### Screening crystals of space group I4/mmm for a given density

Which of these 15 crystals of space group I4/mmm has a density of 5.60 g/cm³, within 0.40 g/cm³? We calculate the density with PET-OMat-S in UPET, one candidate at a time. The mean atomic mass of all candidates is known beforehand and is given in the table.

| candidate | mean atomic mass (u) |
|---|---|
| Pd5B | 90.48 |
| HfTa2C3 | 96.07 |
| CrCd2O4 | 48.69 |
| BaMnSb2 | 108.95 |
| Ti2VCN2 | 31.12 |
| K3Co2Cl7 | 40.28 |
| Sr3Zr2O7 | 46.44 |
| ScNbSi4 | 41.70 |
| ScAu2 | 146.30 |
| Ti2Ag | 67.87 |
| Zn4NiCu3 | 63.86 |
| LuFe2B2 | 61.66 |
| Ti8Cr | 48.33 |
| Ga2In3 | 96.78 |
| FeCo4Pt3 | 109.60 |

The search is guided by a trend seen in earlier results for crystals of space group I4/mmm, where a higher mean atomic mass mostly goes with a higher density. Our first calculation is for Ti2Ag, with a result of 6.51 g/cm³. The result is above the target, so the next candidate should have a lower mean atomic mass. We take LuFe2B2, whose mean atomic mass is 61.66 u, and get 9.22 g/cm³. This is a reminder that mean atomic mass is only a guide. The result for LuFe2B2 went the wrong way, and the search goes on. Since we are above the target, we move to a lower mean atomic mass. The candidate is Ti2VCN2 (31.12 u), and it gives 5.45 g/cm³. This crystal meets the target of 5.60 g/cm³ within the tolerance, so it is the one we were looking for. The search took three runs.